At which strain along [0001] under uniaxial stress does the maximum zone-centre phonon frequency without LO shift of CoAgO2 (R-3m) come to 617.75 cm⁻¹, within 1.00 cm⁻¹? We answer this with PBEsol runs in VASP. The setup allows runs at -0.75, 0, +0.75 and +1.5 % and at no other settings.

First run at 0 %: 627.54 cm⁻¹. Above target, direction unknown. Second run at +1.5 %: 609.69 cm⁻¹. The linear estimate from the last two runs points to +0.82 %. We run at +0.75 %, the closest setting we have, and get 618.34 cm⁻¹. That is within the tolerance. The search takes three runs in total.